Aim: find among 10 point defects in crystals that contain nitrogen one whose defect formation energy is 9.485 eV, within 0.200 eV. Candidates are run one by one with PBEsol in VASP. Values of outward shift of the neighbours already calculated for the candidates:

```
candidate  crystal structure                                                               defect  mean outward shift of neighbours (Å)
Zr2AlN              P6_3/mmc                                   Al-on-N antisite, cell of 32 atoms                                 0.204
ZrHfTi2N4               Pmm2                                         Zr vacancy, cell of 31 atoms                                 0.058
Al7GaN8                 Pmm2                           Al vacancy (site 2 of 5), cell of 31 atoms                                 0.236
HfTiCN                P4/mmm  Ti vacancy, −1% biaxial strain in the (001) plane, cell of 31 atoms                                 0.106
YSc4N5                  R-3m                            N vacancy (site 3 of 3), cell of 29 atoms                                 0.112
ScInN2                  P2/m                           In vacancy (site 1 of 2), cell of 23 atoms                                 0.094
HfTi5N6                P-3m1                           Ti vacancy (site 1 of 3), cell of 47 atoms                                 0.069
TaNb2N3                P-6m2                                  Nb-on-Ta antisite, cell of 24 atoms                                 0.008
Al4GaN5                  R3m                                         Ga vacancy, cell of 39 atoms                                 0.165
Mg2SiSnN4                I-4                           Mg vacancy (site 2 of 2), cell of 31 atoms                                 0.198
```

As a guide: in earlier results for point defects in crystals that contain nitrogen, a larger outward shift of the neighbours usually came with a higher defect formation energy.

1. We begin with the Zr vacancy in ZrHfTi2N4. Its defect formation energy is calculated as 3.980 eV.
2. Since that is too low, the Al-on-N antisite in Zr2AlN is run next for its larger outward shift of the neighbours (0.204 Å). It gives 7.579 eV.
3. Too low. Moving to a larger outward shift of the neighbours, we try the Al vacancy in Al7GaN8 (0.236 Å), which gives 9.421 eV.

This is the crystal we were looking for, so the search stops here.